The question addressed here is which of 11 crystals that contain nitrogen has a mean nearest-neighbour distance of 2.238 Å, within 0.020 Å. The mean nearest-neighbour distance is calculated with TM in VASP 6.6.1 for one candidate at a time.

For all candidates the mean atomic mass is known in advance, as the following table shows.

```
candidate  structure  mean atomic mass (u)
Ta5Nb3N8        Amm2                    81
MgCN2           R-3m                    16
ScGa2N3         Immm                    38
TaN          WC type                    97
AlN         wurtzite                    20
ScTaN2      P6_3/mmc                    63
B2PN           P-4m2                    17
AlSiCN          P3m1                    20
YSc2InN4        Cmmm                    44
ZrN        rock salt                    53
TaW2N3           R32                    98
```

The choice of candidates is guided by earlier results for crystals that contain nitrogen, in which the mean nearest-neighbour distance is mostly larger where the mean atomic mass is higher. The first candidate is ScTaN2, and its mean nearest-neighbour distance is calculated to be 2.208 Å. Since this is too low, a crystal with a higher mean atomic mass is taken next: Ta5Nb3N8, with a mean atomic mass of 81 u, which gives 2.202 Å. With Ta5Nb3N8, the result moves away from the target rather than towards it, indicating that the mean atomic mass is not the whole story. The search continues with the remaining candidates. With the value too low, the next choice is TaN, which has a higher mean atomic mass of 97 u and gives 2.227 Å. With this result, the crystal in question is identified as the one that was sought, after three runs in total.